A search among crystals that contain molybdenum for a wanted minimum direct gap

The question is this. Which of 11 crystals that contain molybdenum has a minimum direct gap of 0.851 eV, within 0.030 eV? The minimum direct gap is calculated for one candidate at a time, with LDA in GPAW with local orbitals. A prior relaxation with r2SCAN+D3(BJ) provided the crystal structures.

Each candidate is listed with its mean atomic mass, which is known beforehand.

| candidate | mean atomic mass (u) |
|---|---|
| WMoSe2S2 (P3m1) | 84 |
| WMoTe2S2 (Cm) | 100 |
| WMoSe4 (Pmmn) | 99 |
| W2Mo2Te5S3 (Pm) | 108 |
| MoS2 (P6_3/mmc) | 53 |
| Mo4Se7S (P3m1) | 81 |
| WMoSe3S (Pm) | 91 |
| WMoS4 (P-6m2) | 68 |
| W3MoSeS7 (Pm) | 79 |
| W3MoTe2Se6 (Pmm2) | 115 |
| Mo2Se3S (Pmn2_1) | 77 |

We draw on earlier results for crystals that contain molybdenum. In these, a higher mean atomic mass usually comes with a smaller minimum direct gap. The search is guided accordingly.

1. First, W3MoSeS7 is calculated. Its minimum direct gap is 1.538 eV.
2. The result lies above the target. We therefore turn to a crystal with a higher mean atomic mass: W3MoTe2Se6, at 115 u. Its value is 0.850 eV.

This is the crystal we were looking for.